**A crystal with a set mean nearest-neighbour distance, sought among crystals that contain mercury**

Which of 14 crystals that contain mercury has a mean nearest-neighbour distance of 1.9184 Å, within 0.0400 Å? Candidates are calculated one after another with MACE-MPA-0, run in MACE 0.3.16. The mean atomic mass of each candidate is already known and is listed below.

| candidate | structure | mean atomic mass (u) |
|---|---|---|
| Cu2HgPbSeS3 | Cm | 88.75 |
| HgSe | wurtzite | 139.78 |
| TiHgCO | P3m1 | 69.12 |
| HgGeSb2 | R3m | 129.19 |
| MgHgS2 | Cm | 72.25 |
| Hg3Sb2P4 | P-43m | 107.69 |
| Cu2HgGeS4 | P1 | 66.07 |
| HgTe | rock salt | 164.09 |
| Mg2CdHgTe3S | Pmm2 | 97.06 |
| MgHgSe2 | R3m | 95.71 |
| Zn2BeHg2O5 | C2/m | 62.09 |
| MgHg5O6 | Cm | 93.60 |
| HgPbSe2 | R-3m | 141.43 |
| ZnHgSeS | R3m | 94.25 |

Among crystals that contain mercury, a higher mean atomic mass has mostly gone with a larger mean nearest-neighbour distance in earlier results. The choice is guided by this. Cu2HgPbSeS3 is calculated first. Its mean nearest-neighbour distance comes out as 2.3986 Å. Since the last value exceeds the target, a candidate with a lower mean atomic mass is chosen. Zn2BeHg2O5 (62.09 u) gives 1.9263 Å. With this, a crystal matching the target of 1.9184 Å is identified. The search ends here.